The question is which strain along [001] under uniaxial stress gives ZrTi3O8 (P-4m2) a minimum direct gap of 2.24 eV, allowing a deviation of 0.01 eV. I answer it with VASP, at the PBE level. Calculations can be done at -3, -1.5, 0, +1.5 and +3 % and at no other settings.

I start at +3 % and obtain 2.28 eV. The first run used a setting at one end of the available range, and its result was too high. Only the settings on one side of it are left, so I run 0 % next. It gives 2.20 eV. The linear estimate through the last two points is +1.5 %. Taking the nearest available setting, +1.5 %, I obtain 2.24 eV. This meets the target of 2.24 eV within the tolerance, so no further run is needed.